This search varies the shear strain between [1-100] and [11-20] for CoPtO2 (R-3m) until its mean nearest-neighbour distance comes within 0.0005 Å of 1.9376 Å. Each run uses optB88-vdW in VASP 6.6.1. Runs are possible only at 0, +1.5, +3 and +4.5 %.

A run at +1.5 % opens the search with 1.9340 Å. The result falls short of the target. With one run the direction is unknown, so the next run uses 0 %, which gives 1.9374 Å. This meets the target of 1.9376 Å within the tolerance, and the search stops.